## Finding the pressure that gives TaN (P-62m) the wanted lattice parameter a

At which pressure does the lattice parameter a of TaN (P-62m) reach 5.170 Å, within 0.002 Å? We answer this with calculations using r2SCAN in the unnamed code. One practical point before we go on: calculations can be done only at 0, 3, 6 and 9 GPa.

For a start, we try 3 GPa, which gives 5.185 Å. The value so far is too high. Since pressure usually shortens the lattice parameters, the next run uses 6 GPa, and it gives 5.169 Å.

This falls within the tolerance, so the search is finished. For exactly 5.170 Å, interpolation between the runs gives a setting of about 5.81 GPa.